# Matching a chosen maximum atomic spin moment within a set of crystals that contain manganese

We calculate the maximum atomic spin moment of 13 crystals that contain manganese with optB88-vdW in VASP, one candidate at a time, until one comes within 0.1 μB of 3.1 μB.

For reference, the candidates and their volumes per atom from earlier calculations are:

| candidate | volume per atom (Å³) |
|---|---|
| KMnF3 (cubic perovskite) | 14.8 |
| MnGaFeCo (F-43m) | 11.5 |
| Sr2MnFeO6 (Fm-3m) | 11.3 |
| MnAs (Pnma) | 14.4 |
| MnFe2Pt (P-6m2) | 13.5 |
| Sr2MnCoO6 (Fm-3m) | 11.1 |
| MnFeCoGe (F-43m) | 11.5 |
| Mn3AlNi4 (Im-3m) | 12.2 |
| MnRh (CsCl type) | 13.8 |
| MnAs (NiAs type) | 15.8 |
| MnNi (Amm2) | 11.2 |
| Mn3AlCo4 (Im-3m) | 11.4 |
| MnPt (P4/mmm) | 15.0 |

The search draws on a trend seen in earlier results for crystals that contain manganese: a larger volume per atom mostly comes with a larger maximum atomic spin moment.

1. First up is MnGaFeCo. The calculation gives a maximum atomic spin moment of 2.5 μB.
2. That is too low, so we move to a crystal with a larger volume per atom: MnFe2Pt, at 13.5 Å³. It gives 3.1 μB.

The result lies within the tolerance, which makes this crystal the answer.